This search goes through 10 crystals of four elements to find one with a band gap of 0.634 eV within 0.070 eV. The calculations use SCAN in VASP, one crystal at a time. The geometries were taken from an earlier relaxation with PBE.

The following table lists the candidates together with their known mean atomic mass.

\begin{tabular}{lr}
\hline
candidate & mean atomic mass (u) \\
\hline
AlInCdO4 (Imma) & 45.5 \\
Au2BiAsO8 (C2) & 67.2 \\
ZrTi2Pb3O9 (P4/mmm) & 63.5 \\
NiPt7Si4Ge4 (Pm) & 114.2 \\
Ba2TiPbO6 (P4/mmm) & 62.6 \\
Ga2In4AsP5 (Pm) & 69.0 \\
ScGa3In2N6 (Cm) & 47.3 \\
TiNiPt2Si4 (Pm) & 76.1 \\
Ba2TaBiO6 (P4/mmm) & 76.1 \\
AlGa3In4N8 (P-4) & 50.5 \\
\hline
\end{tabular}

In earlier results for crystals of four elements, crystals with a higher mean atomic mass were mostly found to have a smaller band gap. This is taken into account when selecting the next candidate. For NiPt7Si4Ge4, the first crystal calculated, the result is 0.000 eV. The result lies below the target. We therefore move to a lower mean atomic mass and calculate TiNiPt2Si4 (76.1 u), which yields 0.000 eV. To bring the value up, we go to a lower mean atomic mass. The candidate Ba2TiPbO6, at 62.6 u, gives 0.594 eV. It matches the target of 0.634 eV within the tolerance, and the search stops after three runs.